### Which biaxial strain in the (001) plane yields the wanted density for In5Sb2P3 (Cm)

The density of In5Sb2P3 (Cm) should come to 4.938 g/cm³, within 0.008 g/cm³. The biaxial strain in the (001) plane that achieves this is sought with MACE-MPA-0 in MACE. The available settings are 0, +1.2, +2.4 and +3.6 %, and nothing in between can be run.

The first run, at 0 %, gives 5.040 g/cm³. Because stretching a crystal usually lowers its density, a value that is too high calls for a move toward +2.4 %. There the result is 4.936 g/cm³. That is within the tolerance of the target, so the search ends. For exactly 4.938 g/cm³, interpolation between runs gives about +2.35 %.